For TaAl6Cu2Mo2 (Cm), we look for the biaxial strain in the (001) plane that brings the in-plane stress to -1.86 GPa, allowing a tolerance of 0.30 GPa. Each run is a PBE calculation in VASP 6.6.1. Only the following settings can be computed: -1.6, -0.8, +0.8 and +1.6 %.

At -1.6 %, the first calculation yields -3.34 GPa.

We know that more stretching needs more tensile stress. With the current value too low, this points to -0.8 % as the next setting, and the run there gives -1.65 GPa.

Since this falls within the tolerance, the search ends after two runs.

To hit -1.86 GPa exactly, interpolation between the runs suggests a setting of about -0.899 %.